Which strain along [100] under uniaxial stress gives MnFeNi2 (C2/m) the wanted Fermi velocity

Runs with PBEsol in FLEUR determine at which strain along [100] under uniaxial stress the Fermi velocity of MnFeNi2 (C2/m) equals 2.208 ×10⁵ m/s, within 0.004 ×10⁵ m/s. Before these calculations, we relax all crystal structures with PBE. The search is limited to the settings -1, 0, +1 and +2 %.

At 0 %, the first calculation yields 2.154 ×10⁵ m/s. This is too low, and one run does not show which way to move, so the second run goes to +2 %. It gives 2.207 ×10⁵ m/s. That is within the tolerance, which ends the search after two runs.